Screening crystals of space group C2/m that contain nitrogen for a target value of the minimum direct gap

From 8 crystals of space group C2/m that contain nitrogen, a crystal is to be identified whose minimum direct gap is 3.97 eV, within 0.09 eV. The minimum direct gap is obtained one candidate at a time from mBJ calculations in VASP 6.6.1. Prior to the calculations, each crystal structure had been relaxed with PBEsol.

The table below lists the mean atomic mass of each candidate, which is already known.

| candidate | mean atomic mass (u) |
|---|---|
| ScAl5N6 | 22.0 |
| ScInN2 | 46.9 |
| ScAl6GaN8 | 24.3 |
| Sc4InN5 | 36.5 |
| ScAlN2 | 25.0 |
| Y6ScInN8 | 50.3 |
| Y6ScAlN8 | 44.8 |
| AlIn4N5 | 55.6 |

The choice is guided by earlier results for crystals of space group C2/m that contain nitrogen: where the mean atomic mass is higher, the minimum direct gap mostly takes a smaller value.

1. Starting with ScInN2, the calculated minimum direct gap is 2.41 eV.
2. As the value falls short of the target, the next candidate should have a lower mean atomic mass. This is ScAlN2, at 25.0 u, which gives 2.61 eV.
3. To raise the result, the search moves to a lower mean atomic mass: ScAl5N6, with 22.0 u, gives 4.21 eV.
4. A straight line through the last two results puts the target at a mean atomic mass of about 22.4 u. Of the crystals left, ScAl6GaN8 comes nearest, with 24.3 u. It gives 3.94 eV.

This lies within the tolerance, and the crystal is accordingly the one sought.